# Locating a chosen shear modulus among crystals that contain magnesium

The task is to find, among 11 crystals that contain magnesium, one whose shear modulus is 14.96 GPa within 2.00 GPa. Candidates are calculated one by one with PBEsol, using the unnamed code. Each candidate has a mean nearest-neighbour distance known from earlier calculations. These values appear in the following table.

```
candidate    structure  mean nearest-neighbour distance (Å)
MgTiZnSnO6          R3                               1.9532
CaMgO4          P2_1/c                               1.7125
NaMgBi          P4/nmm                               3.0551
MgZn4O5           Imm2                               1.9673
Mg4Zn2Te3S3         Cm                               2.4641
MgZn3Cd2O6        P31m                               1.9927
Mg2SiGeN4         P2_1                               1.8532
MgPb2Br6         P-31m                               2.7644
CaMgAlAgS4         I-4                               2.3738
Mg3ZnF8           Immm                               1.9976
Ca3MgC4N8         R-3m                               1.5120
```

Within crystals that contain magnesium, earlier results show the shear modulus mostly falling as the mean nearest-neighbour distance rises, so that a larger mean nearest-neighbour distance points to a lower shear modulus. This guides the selection. Calculated first, MgPb2Br6 has a shear modulus of 11.24 GPa. Below the target as it is, this result calls for a crystal with a smaller mean nearest-neighbour distance. The choice falls on Mg4Zn2Te3S3, with 2.4641 Å, which gives 16.86 GPa. This crystal is the one sought, and the search ends after two runs.